This section shows how to search a set of 13 crystals that contain zirconium for a band gap of 0.563 eV, within 0.100 eV. The band gap of each candidate is calculated in turn with vdW-DF3-opt1 in Quantum ESPRESSO. The following table gives the volume per atom for every candidate. These values were obtained in earlier calculations.

```
candidate          structure  volume per atom (Å³)
ZrTaV4                 F-43m                15.267
Ba3ZrSn2O9             P-3m1                14.369
ZrNiGe2               P4/nmm                15.878
MgZrN2                  P3m1                12.619
ZrZnN2                  P3m1                12.173
Zr2Nb4C3               P-3m1                14.707
ZrS3                  P2_1/m                20.437
Zr2TeSeS2                 Pm                24.961
Zr2PtS6                P-31m                21.351
ZrCuGe2               P4/nmm                16.182
SrZrO3                  R-3c                13.813
ZrAl2Ru                F-43m                15.771
BaZrO3      cubic perovskite                14.745
```

To choose among the candidates, we can draw on earlier results for crystals that contain zirconium. In these, crystals with a larger volume per atom mostly have a smaller band gap.

We begin with SrZrO3. Its band gap comes out as 3.710 eV. Because this is too high, the next run is for Zr2PtS6, a crystal with a larger volume per atom (21.351 Å³). It yields 1.110 eV. This is too high, so we next choose a crystal with a larger volume per atom: Zr2TeSeS2, whose volume per atom is 24.961 Å³. It gives 0.000 eV. At this point the search has no crystal to propose. With 0.563 eV as the goal, the results so far and the rule we followed indicate a volume per atom between 21.351 Å³ and 24.961 Å³ for the wanted crystal. None of the remaining candidates has a value in that range. For reference, the closest result was that of Zr2PtS6, at 1.110 eV.